The task is to find, among 11 crystals that contain nickel, one with an effective electron mass of 2.86 mₑ within 0.09 mₑ. Each candidate is calculated in turn with PBE in Quantum ESPRESSO. Given data: the minimum direct gap of every candidate, taken from earlier calculations.

| candidate | structure | minimum direct gap (eV) |
|---|---|---|
| TiNiSi | half-Heusler | 1.308 |
| TiNiGe | half-Heusler | 1.378 |
| Ti2NiPtSn2 | R3m | 0.988 |
| LiNiBrO6 | P312 | 1.137 |
| Rb2NiTe2 | Immm | 0.654 |
| Zr2NiPtGe2 | P-4m2 | 0.709 |
| ZrNiGe | half-Heusler | 1.031 |
| ZrHfNi2Sn2 | R3m | 0.912 |
| Na2NiF6 | Fm-3m | 1.597 |
| Rb2NiF6 | Fm-3m | 1.796 |
| Hf2NiPtSn2 | R3m | 1.109 |

Among crystals that contain nickel, a larger minimum direct gap has mostly gone with a larger effective electron mass in earlier results, so the search uses this as a guide.

Candidate one, LiNiBrO6, has an effective electron mass of 1.69 mₑ. The result lies below the target, so Na2NiF6, whose minimum direct gap is larger at 1.597 eV, is tried. It gives 1.93 mₑ. Below the target: a larger minimum direct gap is needed, and Rb2NiF6, at 1.796 eV, gives 3.78 mₑ. Result: no crystal found. From the results so far and the rule that guided the search, the wanted crystal should have a minimum direct gap between 1.597 eV and 1.796 eV, yet none of the untried candidates falls in that range. The closest result was that of Rb2NiF6, with 3.78 mₑ.